The minimum direct gap of ZrTiO4 (Pmma) as a function of biaxial strain in the (001) plane

This exercise finds the biaxial strain in the (001) plane giving ZrTiO4 (Pmma) a minimum direct gap of 3.92 eV, within 0.03 eV. All runs are HSE06 calculations in the unnamed plane-wave code. Structure relaxation was done separately, with PBEsol, before these runs. The choice of settings is limited to -4.5, -3, -1.5 and 0 %.

Starting at 0 % gives 3.73 eV. The first result, taken at an end of the range, was too low. This leaves only one direction open. Running with -3 % gives 4.03 eV. The last two runs define a line that meets the target near -1.9 %. Running at -1.5 %, the nearest setting, gives 3.86 eV. Both neighbouring settings, -3 % and -1.5 %, miss the tolerance, although the target of 3.92 eV lies between their results. The search therefore reports -1.5 % as the closest, with 3.86 eV. Interpolating linearly between the two results gives an estimate of about -2.0 %.